At which biaxial strain in the (001) plane does the mean nearest-neighbour distance of Li2CuS2 (P-4m2) reach 2.395 Å, within 0.002 Å? PBE calculations in GPAW answer this. The available settings are -3, -1.5, 0, +1.5 and +3 %, and no others.

A first calculation at +1.5 % yields 2.389 Å. So far the result is too low, and stretching a crystal usually moves its atoms apart. The search therefore moves to +3 % and obtains 2.395 Å. That meets the target 2.395 Å within the tolerance. Search complete after two runs.